# Biaxial strain in the (0001) plane needed for a target in-plane stress in VN (NiAs type)

At which biaxial strain in the (0001) plane does VN (NiAs type) have an in-plane stress of 3.370 GPa, within 0.800 GPa? To be answered by PBEsol calculations in VASP. Runs are available only at -1, -0.5, +0.5 and +1 %.

Start at -1 %. Result: -7.943 GPa.

Because more stretching needs more tensile stress, a value that is too low calls for a step toward +0.5 %. Run at +0.5 %: 3.703 GPa. That meets the tolerance. No further runs needed.